**Biaxial strain in the (001) plane required for a target minimum direct gap of SiGe (zinc blende)**

The biaxial strain in the (001) plane is sought at which SiGe (zinc blende) has a minimum direct gap of 1.72 eV within 0.01 eV. Each run is a PBEsol calculation in VASP 6.6.1. The choice of setting is restricted to -1.5, -1, -0.5 and 0 %.

The first run, at 0 %, gives 1.64 eV.

The first run sat at one end of the settings and fell short of the target. Only one side is left to search, so -1 % comes next, with 1.72 eV.

This meets the target within the tolerance, and no further runs are needed.